The goal was to find, among 12 crystals of space group P3m1 that contain phosphorus, a crystal with a maximum zone-centre phonon frequency without LO shift of 391.2 cm⁻¹, give or take 10.0 cm⁻¹. Candidates were calculated one by one with GFN1-xTB in tblite. The bulk modulus of the candidates had been calculated before, and the values appear in the table below.

| candidate | bulk modulus (GPa) |
|---|---|
| Ga5InAs3P3 | 65 |
| B3P2N | 214 |
| In6AsP5 | 65 |
| AlGa2P3 | 69 |
| Al5InP6 | 70 |
| In3As2P | 57 |
| AlInP2 | 69 |
| AlB3AsP3 | 121 |
| GaIn5P6 | 69 |
| AlGa2In3P6 | 70 |
| AlGa3SbP3 | 68 |
| AlIn2P3 | 68 |

Earlier results for crystals of space group P3m1 that contain phosphorus showed that those with a higher bulk modulus mostly had a higher maximum zone-centre phonon frequency without LO shift, and this guided the choice. The first candidate was AlInP2, with a maximum zone-centre phonon frequency without LO shift of 371.8 cm⁻¹. Since the value was below the target, AlGa2In3P6 was tried next, with a higher bulk modulus of 70 GPa. The result was 386.7 cm⁻¹. This settled it: AlGa2In3P6 reached 386.7 cm⁻¹, meeting the target of 391.2 cm⁻¹ after two runs.